# Finding the strain along [0001] under uniaxial stress that gives YScInN3 (P3m1) a chosen volume per atom

Calculations with PET-OMAD-S in UPET 0.3.1 are used to find the strain along [0001] under uniaxial stress at which the volume per atom of YScInN3 (P3m1) comes to 12.429 Å³, within 0.010 Å³. The available runs cover -3, -2, -1 and 0 % and nothing in between.

At 0 %, the first calculation yields 12.635 Å³. The value so far is too high. Since stretching a crystal usually gives it more volume, the next setting to try is -2 %, which gives 12.493 Å³. Drawing a straight line through the last two points puts the target near -2.9 %. The closest setting we can use is -3 %, and it yields 12.428 Å³. The value meets the target of 12.429 Å³ within the tolerance. The search is complete after three runs.